Among 8 crystals that contain mercury, I wanted one with an effective electron mass of 0.178 mₑ, to within 0.008 mₑ. The effective electron mass was calculated with r2SCAN in GPAW for one candidate at a time.

I collected the minimum direct gap of the candidates from earlier calculations in this table:

```json
[
  {"candidate": "Cd4Hg2Se3S3 (P3m1)", "minimum direct gap (eV)": 0.430},
  {"candidate": "HgPbS2 (R-3m)", "minimum direct gap (eV)": 1.150},
  {"candidate": "BeHgS2 (R3m)", "minimum direct gap (eV)": 1.228},
  {"candidate": "AgHgAsS3 (Cc)", "minimum direct gap (eV)": 1.585},
  {"candidate": "Mg2Cd3Hg3S8 (P222)", "minimum direct gap (eV)": 1.365},
  {"candidate": "HgHF (half-Heusler)", "minimum direct gap (eV)": 1.770},
  {"candidate": "Cd4HgTe5 (Imm2)", "minimum direct gap (eV)": 0.797},
  {"candidate": "ZnCdHgSe3 (P3m1)", "minimum direct gap (eV)": 0.426}
]
```

In earlier results for crystals that contain mercury, the effective electron mass is mostly larger when the minimum direct gap is larger. This trend guides the choice.

The search starts at Cd4HgTe5, whose effective electron mass is 0.068 mₑ. Too low. I moved to BeHgS2, whose minimum direct gap is larger at 1.228 eV, and got 0.174 mₑ. That is close enough to 0.178 mₑ, so the search ends with this crystal.